The search covers 12 crystals that contain carbon for a minimum direct gap of 1.282 eV ± 0.090 eV. Each candidate is calculated separately with PBEsol in SIESTA 5.4.2. Earlier calculations give the mean nearest-neighbour distance for each candidate:

```
candidate        structure  mean nearest-neighbour distance (Å)
BaCdC2S2N2Cl2           Pm                                 1.88
LaCN2F                Cmcm                                 1.78
ZrSi5C6               P31m                                 1.90
Y3CF5                P-62m                                 2.27
ZrC            zinc blende                                 2.19
CdCO3                 R-3c                                 1.50
Ge3Pb2C5                C2                                 2.05
Ge3C5                P-43m                                 1.78
Al4CN2O              I-42m                                 1.92
CdCS3                 R-3c                                 1.91
SiC5                  P3m1                                 1.60
ZrSiC2                 R3m                                 1.98
```

Earlier results for crystals that contain carbon mostly pair a larger mean nearest-neighbour distance with a smaller minimum direct gap. The next candidate is chosen on that basis.

Starting with Ge3C5, the calculated minimum direct gap is 1.683 eV.

The result is above target. Next is BaCdC2S2N2Cl2, with a larger mean nearest-neighbour distance of 1.88 Å, giving 2.572 eV.

For BaCdC2S2N2Cl2, the result departs from the target despite its mean nearest-neighbour distance. The search goes on. To bring the value down, Y3CF5 (mean nearest-neighbour distance 2.27 Å, so larger) is tried: 1.184 eV.

Linear estimate: mean nearest-neighbour distance near 2.24 Å. The nearest remaining candidate, ZrC at 2.19 Å, gives 0.482 eV.

ZrC shifted the value the wrong way. Mean nearest-neighbour distance does not account for everything here. ZrSiC2 follows, chosen for its smaller mean nearest-neighbour distance of 1.98 Å. Result: 0.974 eV.

From a straight line through the last two points, the target lies at a mean nearest-neighbour distance of roughly 1.85 Å. ZrSi5C6, with 1.90 Å, comes closest and gives 1.321 eV.

This is close enough to 1.282 eV. The crystal sought has been found after six runs.